# Search for a specified minimum direct gap among crystals of three elements

The task is to identify which of 10 crystals of three elements has a minimum direct gap of 0.470 eV, within 0.100 eV. The minimum direct gap is calculated for one candidate at a time with revPBE in SIESTA. All crystal structures had been relaxed with r2SCAN before the present calculations were made.

Each candidate is listed below together with its known mean atomic mass.

| candidate | structure | mean atomic mass (u) |
|---|---|---|
| HfTiS4 | Pc | 59.1 |
| Y4Sb2Te3 | P-43m | 109.1 |
| Si5Ge7N16 | P1 | 31.2 |
| W2MoO9 | Cmmm | 50.6 |
| Hf3TiO8 | P2/m | 59.3 |
| Hf3SnO8 | P2/m | 65.2 |
| KNbSe3 | R3m | 73.8 |
| ScInO3 | R32 | 41.6 |
| InAlSb2 | P3m1 | 96.3 |
| NbRuSb | half-Heusler | 105.2 |

Within crystals of three elements, earlier results show a smaller minimum direct gap for most of those with a higher mean atomic mass. This serves as a guide in choosing among the candidates.

The first candidate is W2MoO9, whose minimum direct gap comes out as 0.975 eV. With the result too high, a candidate with a higher mean atomic mass is selected, namely Hf3TiO8 at 59.3 u. It yields 2.397 eV. Contrary to the rule of thumb, the result for Hf3TiO8 is further from the target than before. This shows that the mean atomic mass is not all that matters, and the search goes on. Since the result exceeds the target, the next candidate should have a higher mean atomic mass. This is InAlSb2 (96.3 u), which gives 0.510 eV. This is the crystal that was sought, and the search ends.